This search asks which of 15 crystals that contain vanadium reaches a maximum atomic spin moment of 1.0 μB, within 0.1 μB. We use r2SCAN+D3(BJ) in VASP 6.6.1 and calculate one candidate at a time.

Earlier calculations already give the volume per atom of each candidate, as listed in the following table.

\begin{tabular}{lrr}
\hline
candidate & structure & volume per atom (Å³) \\
\hline
VF4 & P2\_1/c & 12.1 \\
Ti2VTe2S4 & C2/m & 21.5 \\
VPt2Te3Se3 & P3m1 & 22.9 \\
VSnSe4 & P2/m & 23.3 \\
VI2Cl2 & Cmmm & 28.8 \\
VTe2 & CdI2 type & 25.6 \\
VP2S6 & R3 & 20.8 \\
VSnSe2S2 & Pm & 22.0 \\
Zr2TiVS8 & P-3m1 & 20.5 \\
HfTiVTe2S4 & Cm & 22.9 \\
VSnSe2S2 & P3m1 & 22.0 \\
VW3Se2S6 & P3m1 & 18.5 \\
VSe2 & R3m & 20.3 \\
VPtTe4 & P2/m & 25.8 \\
Hf2VTe2S4 & C2/m & 24.9 \\
\hline
\end{tabular}

Our choice was guided by earlier results for crystals that contain vanadium, which show that those with a larger volume per atom mostly also have a larger maximum atomic spin moment. First we calculate Ti2VTe2S4, which gives 1.7 μB. Since we are above the target, we look for a smaller volume per atom. For VF4 it is 12.1 Å³, and the result is 1.0 μB. With this result the crystal meets the requirement, and the search stops.